Which of the zinc-doped crystals has the maximum gap near the Fermi level we want

Among 11 zinc-doped crystals, which one has a maximum gap near the Fermi level of 2.85 eV, within 0.10 eV? We calculate the maximum gap near the Fermi level one candidate at a time with r2SCAN in the unnamed code. Here is the distance to the site's neighbours for each candidate, taken from earlier calculations:

| candidate | crystal structure | defect | mean distance to neighbours (Å) |
|---|---|---|---|
| AlIn5As6 | Cm | Zn-doped, cell of 24 atoms | 2.47 |
| Ga5InAs6 | P3m1 | Zn-doped, cell of 48 atoms | 2.45 |
| GaInP2 | Pmn2_1 | Zn-doped, cell of 32 atoms | 2.38 |
| Al2InSb3 | Cm | Zn-doped, cell of 24 atoms | 2.65 |
| Cu2HgSiTe4 | I-42m | Zn-doped, cell of 32 atoms | 2.67 |
| Al2O3 | R-3c | Zn-doped, cell of 40 atoms | 2.03 |
| GaInCu2O4 | P-3m1 | Zn-doped, cell of 32 atoms | 1.91 |
| GaIn2P3 | Imm2 | Zn-doped, cell of 30 atoms | 2.39 |
| GaIn3AsP3 | Cm | Zn-doped, cell of 32 atoms | 2.41 |
| In2Si2O7 | C2/m | Zn-doped, cell of 33 atoms | 2.12 |
| Mg2AlAgS4 | I-42m | Zn-doped, cell of 40 atoms | 2.36 |

Earlier results for zinc-doped crystals show that a larger distance to the site's neighbours mostly goes with a smaller maximum gap near the Fermi level, and we use that to pick the next candidate. Our first pick is Zn-doped GaIn2P3. It comes out at 1.35 eV. The value is too low. The next choice is therefore Zn-doped In2Si2O7, which has a smaller distance to the site's neighbours of 2.12 Å, and its result is 3.57 eV. The value lies above the target. A crystal with a larger distance to the site's neighbours should help, so Zn-doped Mg2AlAgS4 (2.36 Å) is next, giving 2.90 eV. That settles it: this crystal is the one we were looking for.